## Finding the strain along [100] under uniaxial stress at which SiGeO4 (Cmmm) reaches the wanted band gap

To see where the band gap of SiGeO4 (Cmmm) comes to 2.59 eV within 0.01 eV, I varied the strain along [100] under uniaxial stress and calculated each case with PBEsol in SIESTA. Any run I do has to be at one of -1.5, -0.75, 0, +0.75 and +1.5 %, as no other settings are possible.

I started at 0 % and got 2.55 eV.

The result fell short of the target. I needed a second point to find the direction, so I tried +0.75 %. That gave 2.51 eV.

The last two runs, joined by a straight line, point to about -0.75 %. I went with -0.75 %, the closest I could do, which gave 2.59 eV.

This meets the target of 2.59 eV within the tolerance, and I ended the search after three runs.